Among 11 crystals that contain silicon, the aim is to find a crystal with a Debye temperature of 508 K, within 10 K. Each candidate is calculated in turn, using PET-OMat-S in UPET. For all candidates the mean atomic mass is known in advance, as the following table shows.

```
candidate            mean atomic mass (u)
CoW2Si (F-43m)                        114
Co4Si3Ge (Pm)                          49
Si6SnPb (R3m)                          62
SiSn3S8 (C2)                           53
Ti6CrSiC4 (P-6m2)                      35
NiIrSi2 (Pmc2_1)                       77
CoPdRuSi6 (Imm2)                       48
Si11Ge (C222)                          32
HfTaSi2 (P4/mmm)                      104
LiFe3Co3Si3Ge (R3m)                    46
Si8GeC (R3m)                           31
```

The choice is guided by earlier results for crystals that contain silicon, where the Debye temperature is mostly lower when the mean atomic mass is higher.

The search starts with CoPdRuSi6, and the calculation gives 436 K. The result falls short of the target, so the search moves to Ti6CrSiC4, whose mean atomic mass of 35 u is lower. It gives 687 K. The linear estimate from the last two results is a mean atomic mass of about 44 u. Among those left, LiFe3Co3Si3Ge lies closest (46 u) and gives 508 K. This crystal satisfies the target within the tolerance, which ends the search after three runs.